## ZrW2 (cubic Laves): finding the biaxial strain in the (001) plane that gives a chosen mean nearest-neighbour distance

Which biaxial strain in the (001) plane gives ZrW2 (cubic Laves) a mean nearest-neighbour distance of 2.849 Å, within 0.001 Å? To find out, we ran PBE calculations in GPAW at several settings. The available settings for this search are 0, +0.75, +1.5 and +2.25 %, so the answer has to be taken from these alone.

The first run, at 0 %, gives 2.860 Å. The starting setting was at one end of the range, and the value it produced is too high. This leaves only settings on one side to try. We therefore continue with +1.5 %, which yields 2.849 Å. The search ends here, since 2.849 Å at +1.5 % lies within the tolerance.